# Finding the pressure at which NbW2MoS8 (P3m1) reaches a target lattice parameter c

The aim of this numerical experiment is to find the pressure at which the lattice parameter c of NbW2MoS8 (P3m1) reaches 23.32 Å, within 0.07 Å, using PBE+D3(BJ) calculations in VASP. Only the settings 0, 1, 2 and 4 GPa are admissible in the runs, which means that the search proceeds over these values alone.

A first calculation at 0 GPa gives a value of 24.05 Å. As the current result is too high and pressure usually shortens the lattice parameters, the search continues on the side this indicates, with 1 GPa. That run gives 23.76 Å.

The linear estimate from the last two runs places the target at roughly 2.5 GPa, so the next run is made at 2 GPa, the nearest setting available. It gives 23.53 Å. Since the previous step was in the right direction but too short, we proceed to 4 GPa, where the result is 23.18 Å. Between the neighbouring settings 2 GPa and 4 GPa the result passes the target of 23.32 Å, but neither lies within the tolerance, so no setting is found. The nearest is 4 GPa, which gives 23.18 Å. A linear interpolation between the two results reaches the target at roughly 3.2 GPa.

All calculations made in the course of this search appear in the table below, in the order in which they were run.

| pressure (GPa) | c (Å) |
|---|---|
| 0 | 24.05 |
| 1 | 23.76 |
| 2 | 23.53 |
| 4 | 23.18 |